Adjustment of the in-plane stress of Li3Sb (Fm-3m) through the biaxial strain in the (001) plane

The biaxial strain in the (001) plane at which the in-plane stress of Li3Sb (Fm-3m) reaches -0.763 GPa, within 0.070 GPa, is determined from calculations with PBEsol in Quantum ESPRESSO 7.5. Only the settings -1.6, -0.8, +0.8 and +1.6 % could be sampled in the runs.

The initial run is performed at +1.6 % and gives 0.755 GPa.
Because more stretching needs more tensile stress, and the current value is too high, the search was moved to +0.8 %. There, 0.412 GPa was obtained.
A linear estimate from the last two runs places the target at about -1.94 %. The calculation is therefore performed at -1.6 %, the closest available setting, and yields -0.722 GPa.
This is within the tolerance of the target, -0.763 GPa, and the search was ended after three runs.